The aim here is a volume per atom of 22.42 Å³ for LiScTeS (Pmm2), to within 0.04 Å³, by adjusting the biaxial strain in the (001) plane. Each trial is a calculation with PBE in CP2K. It helps to keep in mind that the calculations cover just -3, -2, -1 and 0 %, and nothing beyond these settings.

A first calculation at 0 % yields 22.68 Å³.

With the current result too high, physics offers a clear hint: stretching a crystal usually gives it more volume. Following that hint, the search moves to -2 %, which gives 22.18 Å³.

Drawing a straight line through the two most recent results points to about -1.0 %. We take the closest setting, -1 %, and get 22.42 Å³.

This result is within the tolerance, which brings the search to an end.

Taken together, the runs described above look like this, listed in the order they were performed.

```
strain (%),volume per atom (Å³)
0,22.68
-2,22.18
-1,22.42
```